Biaxial strain in the (001) plane as a control on the in-plane stress of GaAlSb2 (Cm)

This search targets an in-plane stress of 1.6 GPa, within 0.2 GPa, for GaAlSb2 (Cm). The variable is the biaxial strain in the (001) plane, and PBE calculations in VASP 6.6.1 supply each value. Runs are available at -2, -1, +1 and +2 % and at no other settings.

We begin at +1 % and obtain 0.8 GPa.

The value so far is too low. Since more stretching needs more tensile stress, the search moves to +2 %, which gives 1.5 GPa.

The value now falls within the tolerance, which ends the search after two runs.